# Share of Mo replaced by Ta required for a given lattice parameter a of WMo (Ama2)

At which share of Mo replaced by Ta does WMo (Ama2) attain a lattice parameter a of 5.1271 Å, within 0.0050 Å? The question was addressed by a series of r2SCAN calculations in VASP. The runs are restricted to the settings 0, 25, 50, 75 and 100 %.

The first run, at 0 %, gave 5.0607 Å. A value that was too low was obtained with the first run, which used an extreme setting. Settings on one side only are left to be tried. 25 % was run next and yielded 5.0798 Å. This moved towards the target without reaching it. Continuing in the same direction, 50 % gave 5.1245 Å. The required value of 5.1271 Å is reproduced within the tolerance. No further settings were tried.